# Target volume per atom of In2SbAs (C222) by varying the strain along [100] under uniaxial stress

Question: which strain along [100] under uniaxial stress gives In2SbAs (C222) a volume per atom of 25.94 Å³, to within 0.01 Å³? Runs with VASP at the PBE level settle it. Runs are available only at -1.5, -1, -0.5 and 0 %.

The run at -0.5 % comes first and gives 25.87 Å³. Because stretching a crystal usually gives it more volume, a result that is too low points to 0 %. That run gives 25.94 Å³. This lies close enough to the target of 25.94 Å³, and the search is complete after two runs.